At which biaxial strain in the (100) plane does the density of Al4GaSb5 (Imm2) reach 4.456 g/cm³, within 0.007 g/cm³? Calculations with PBEsol in Quantum ESPRESSO answer this. The available settings are limited to -0.75, 0, +0.75 and +1.5 %.

A first calculation at 0 % yields 4.506 g/cm³.

It is known that stretching a crystal usually lowers its density. The value so far being too high, +1.5 % was chosen next and gave 4.413 g/cm³.

A linear estimate from the last two results puts the target near +0.81 %. The closest setting is +0.75 %, which gives 4.460 g/cm³.

This meets the target of 4.456 g/cm³ within the tolerance, and the search stops after three runs.